# Searching crystals of four elements for a target maximum zone-centre phonon frequency without LO shift

The search is for a crystal among 10 crystals of four elements whose maximum zone-centre phonon frequency without LO shift is 280.7 cm⁻¹, within 50.0 cm⁻¹. Candidates are calculated one at a time with rVV10 in the unnamed plane-wave code. The volume per atom of every candidate is known from previous calculations and is collected in the following table.

| candidate | volume per atom (Å³) |
|---|---|
| AgCNO (Cmcm) | 15.3 |
| SnBiSbTe4 (R3m) | 34.8 |
| GaB3As2N2 (Pmm2) | 14.7 |
| Ge7SnSe7S (Pm) | 25.2 |
| Pt3SnSe4S4 (P2/m) | 21.6 |
| Sc2GeSb2Te7 (P3m1) | 31.6 |
| PdIClO8 (R3) | 14.8 |
| GeSb2Te3Se (R3m) | 31.3 |
| ScInGe2Te5 (P3m1) | 30.3 |
| TaSn2BiO6 (Pmm2) | 17.0 |

For crystals of four elements, previous results indicate that the maximum zone-centre phonon frequency without LO shift is mostly lower where the volume per atom is larger. The search uses this to select candidates.

First, AgCNO is calculated. Its maximum zone-centre phonon frequency without LO shift comes out as 2091.5 cm⁻¹.

This is too high, so a crystal with a larger volume per atom comes next: SnBiSbTe4, with a volume per atom of 34.8 Å³. It gives 147.5 cm⁻¹.

A straight line through the last two results puts the target at a volume per atom of about 33.5 Å³. Among the crystals left, Sc2GeSb2Te7 comes nearest, with 31.6 Å³, and it gives 227.8 cm⁻¹.

The last two results, joined by a straight line, point to a volume per atom of about 29.5 Å³. The next candidate is ScInGe2Te5, whose volume per atom of 30.3 Å³ comes closest, and it gives 216.8 cm⁻¹.

The value for ScInGe2Te5 departs from the target, which the rule of thumb did not predict. The volume per atom is thus not all that counts, and the search proceeds. To raise the value, a crystal with a smaller volume per atom is needed. Ge7SnSe7S, with 25.2 Å³, gives 279.6 cm⁻¹.

With this result the search is complete after five runs, and this crystal is the one sought.